For BaPb (Cmcm), we seek the biaxial strain in the (001) plane at which the strain normal to the plane comes to 0.59 % within 0.10 %, using PBEsol calculations in VASP. Calculations are available only at -1.6, -0.8, +0.8 and +1.6 %, so the answer must be chosen from these settings.

A first calculation at +1.6 % yields -1.02 %.

It is known that a crystal that is stretched in a plane usually gets thinner across it. The present value is too low, so the search moves to -0.8 % and obtains 0.53 %. This agrees with the target of 0.59 % within the tolerance, so the search ends after two runs.